For Al4Sb2AsP (Pmm2), the volume per atom depends on the pressure. We look for the setting that gives 24.0 Å³, within 0.1 Å³, using PBEsol in VASP 6.6.1. The available settings are limited to 0, 2, 4 and 8 GPa. Other settings cannot be computed.

The search begins at 0 GPa, and this run gives 25.3 Å³.

Here the result is too high. Since pressure lowers the volume per atom, we can tell where to look rather than guess. The next run uses 4 GPa, and it yields 23.9 Å³.

That value is near enough to the target, so we stop after two runs.